So for SiO2 (P3_221), we're looking for the biaxial strain in the (0001) plane where the band gap comes out at 5.71 eV, within 0.01 eV. The runs are LDA, done in VASP 6.6.1. We can't pick any setting we like. We can run at -1.6, -0.8, 0, +0.8 and +1.6 %, and only there.

Start with +1.6 %. It comes out at 5.67 eV. Too low at the extreme setting. So we can drop that end and look only the other way. 0 % is next. The result is 5.76 eV.

Put a straight line through those two points. The target sits at roughly +0.89 %. We run +0.8 %, the nearest setting, and get 5.71 eV. Close enough to 5.71 eV. We can stop.